Finding the strain along [110] under uniaxial stress at which the volume per atom of ZrHfO4 (P-4m2) is 11.60 Å³, within 0.01 Å³, took several PBE calculations in GPAW 26.7.0, which I describe below. I should add that I can only run the calculations at 0, +1, +2 and +3 % and at nothing in between.

The first setting was +2 %, with a result of 11.52 Å³. The value so far was too low, and since stretching a crystal usually gives it more volume, the next setting had to lie on the side that corrects this. I chose +3 %, which gave 11.60 Å³. Since this lies within the tolerance, the search was complete after two runs.